Selection of crystals that contain titanium by elastic constant C44

The target is an elastic constant C44 of 214.09 GPa, with a tolerance of 6.00 GPa. The candidates are 13 crystals that contain titanium. The elastic constant C44 comes from r2SCAN calculations in the unnamed code, one crystal at a time. The volumes per atom of the candidates come from earlier calculations. They are as follows.

| candidate | volume per atom (Å³) |
|---|---|
| Ti2AlB (P6_3/mmc) | 15.025 |
| Ti2AlCu (P4/mmm) | 14.952 |
| TiAl (NiAs type) | 16.593 |
| TiAgPt2 (P-6m2) | 15.880 |
| TiNbB4 (P6/mmm) | 8.862 |
| Ba3ZrTi2O9 (P-3m1) | 13.402 |
| TiInO3 (cubic perovskite) | 11.693 |
| HfTiC2 (P4/nmm) | 11.404 |
| TiNb2MoN4 (P3m1) | 10.357 |
| Ba2TiPbO6 (P4/mmm) | 14.251 |
| TiWN (P3m1) | 12.088 |
| Hf2TiC2N (P-3m1) | 11.480 |
| TiAl2Cu (P-6m2) | 14.818 |

Within crystals that contain titanium, the elastic constant C44 is mostly lower where the volume per atom is larger. Earlier results show this trend. It guides which candidate comes next. The first run is for HfTiC2. Its elastic constant C44 is 181.94 GPa. Too low. TiNb2MoN4 is chosen next for its smaller volume per atom of 10.357 Å³. The result is 218.09 GPa. That is close enough to 214.09 GPa. This crystal is the one looked for.